Target: a lattice parameter a of 3.953 Å ± 0.006 Å for Ga2TeSe (single layer), by adjusting the share of Se replaced by S. Calculations: PET-OMat-S, UPET 0.3.1. Settings available for runs: 0, 33.3, 66.7 and 100 %. Intermediate values are not covered.

We start at 100 % and obtain 3.909 Å. Since the first run already sat at the end of the range and fell short of the target, only settings on one side are left. Next is 66.7 %: 3.937 Å. A straight line through the two latest runs hits the target near 48 %, so the next run is at 33.3 %. It gives 3.965 Å. The search ends without a match. The target of 3.953 Å falls between the results of the neighbouring settings 33.3 % and 66.7 %, and both miss it by more than the tolerance. 33.3 % comes closest, at 3.965 Å. Linear interpolation puts the target near 48 %.

The table below lists all runs described above, in the order in which they were made.

```
share replaced (%)  a (Å)
100                 3.909
66.7                3.937
33.3                3.965
```